For TaFeSb (half-Heusler), we search for the biaxial strain in the (001) plane at which the in-plane stress equals -2.260 GPa within 0.400 GPa. All runs use WC in GPAW 26.7.0. Runs are possible at -1, -0.5, +0.5 and +1 %, and at no other setting.

The first run, at +0.5 %, gives 1.913 GPa.

The current result is too high. We use the fact that more stretching needs more tensile stress and choose -1 % as the next setting. This run gives -4.074 GPa.

A linear estimate puts the target at about -0.55 %. The closest available setting is -0.5 %, which yields -1.998 GPa.

This matches the target -2.260 GPa within the tolerance, so no further run is needed. The search uses three runs.